Single layers: which one has the wanted ionisation energy

This search covers 12 single layers. The goal is an ionisation energy of 6.13 eV, within 0.09 eV. Each candidate is calculated in turn with HSE06 in VASP 6.6.1. Before these calculations, all structures had been relaxed with r2SCAN. Each candidate has a known band gap from previous calculations. The table shows these values.

| candidate | band gap (eV) |
|---|---|
| PtS2 | 2.673 |
| Cr2IBr3Cl2 | 2.966 |
| Mo2SeS3 | 2.068 |
| WTe2 | 1.429 |
| ThTe3 | 1.430 |
| CaMg2Cl6 | 7.104 |
| GeO | 3.317 |
| GaTe | 2.221 |
| CrPS4 | 2.384 |
| Bi2Sb4Te3Se6 | 1.119 |
| ZrHf2TiS8 | 1.660 |
| HfTeS | 0.587 |

Among single layers, a larger band gap usually goes with a higher ionisation energy. The search uses this to pick the next candidate.

The search starts with WTe2. The result is 5.03 eV. The result is below the target. The next candidate should have a larger band gap. That is Cr2IBr3Cl2, at 2.966 eV, which gives 7.45 eV. A linear estimate from the last two results points to a band gap near 2.128 eV. The closest remaining candidate is Mo2SeS3 (2.068 eV). Its result is 6.18 eV. This crystal reaches 6.13 eV within the tolerance. The search stops here.